### Screening crystals that contain indium by formation energy

Which of 9 crystals that contain indium has a formation energy of -1.7845 eV/atom, within 0.0200 eV/atom? We calculate the formation energy for one candidate at a time with revTPSS in VASP 6.6.1.

For each candidate, the volume per atom is available from previous calculations and is listed below.

| candidate | volume per atom (Å³) |
|---|---|
| YSc3In4N8 (P3m1) | 15.482 |
| InRh (CsCl type) | 16.282 |
| Cs2AlInH6 (Fm-3m) | 16.560 |
| AlGaInAs3 (P3m1) | 24.731 |
| In5Sb4P (R3m) | 33.193 |
| GaIn3S6 (R3) | 21.312 |
| AlIn2SbAs2 (Imm2) | 28.632 |
| Ca3In (Fm-3m) | 32.089 |
| ScInO3 (cubic perovskite) | 13.184 |

Previous results for crystals that contain indium point to a simple trend, in which those with a larger volume per atom mostly also have a higher formation energy. The choice of candidates follows this trend. For the first candidate, InRh, the calculation gives -0.4705 eV/atom. The value is too high. ScInO3 has a smaller volume per atom, namely 13.184 Å³, so it comes next, giving -1.7968 eV/atom. The value agrees with the target within the tolerance, and the search is complete after two runs.